The biaxial strain in the (001) plane that gives Nb4AsP3 (Cm) a chosen mean nearest-neighbour distance

The task is to find a biaxial strain in the (001) plane for Nb4AsP3 (Cm). At that biaxial strain in the (001) plane, the mean nearest-neighbour distance should be 2.552 Å, within 0.001 Å. Calculations with MACE-MPA-0 in MACE answer this. The settings at which a calculation may be performed are restricted to 0, +1, +2 and +3 %.

The first run is at 0 %. It gives 2.532 Å. So far the result was too low. It is known that stretching a crystal usually moves its atoms apart. That pointed to +2 % as the next setting. The run gave 2.550 Å. The value moved toward the target. It did not reach it. A run at +3 %, further in the same direction, gives 2.556 Å. Between +2 % and +3 % there is no other setting. The target, 2.552 Å, falls between their results. Neither is close enough. The best result is 2.550 Å, from +2 %. Interpolating linearly gives an estimate of about +2.3 %.